## The work function of films that contain sodium and the search for a wanted value

We seek, among 10 films that contain sodium, a crystal with a work function of 3.303 eV to within 0.080 eV. Each candidate is calculated in turn with PBEsol, using VASP 6.6.1. The table below gives the mean nearest-neighbour distance of every candidate, taken from earlier calculations.

| candidate | crystal structure | film | mean nearest-neighbour distance (Å) |
|---|---|---|---|
| NaSi2(001) | P4_132 | 4.8 Å | 2.556 |
| NaBi(110) | P4/mmm | 4.8 Å | 3.198 |
| Na3Bi(110) | Fm-3m | 16.1 Å | 3.198 |
| NaLiAsPN4(100) | I-4 | 7.4 Å | 1.805 |
| NaMoSO(11-20) | R3m | 4.6 Å | 2.147 |
| Na2LiSbO4(11-20) | P-6m2 | 5.4 Å | 1.944 |
| Na3S2O4(010) | – | 8 Å, S at the surface | 1.759 |
| NaTl(001) | Fd-3m | 7.5 Å | 3.264 |
| Ba4NaMg7(10-10) | – | 11 Å, Na at the surface | 3.319 |
| NaSnSb(10-10) | P6_3mc | 7.5 Å | 2.990 |

Earlier results for films that contain sodium show that those with a larger mean nearest-neighbour distance mostly have a smaller work function. This guides the choice among the candidates. For the first candidate, NaTl(001), the work function is found to be 3.065 eV. The value is below the target, and the next candidate is therefore Na3Bi(110), whose mean nearest-neighbour distance of 3.198 Å is smaller. Its result is 3.333 eV. That agrees with 3.303 eV within the tolerance, so this crystal is the one we were looking for.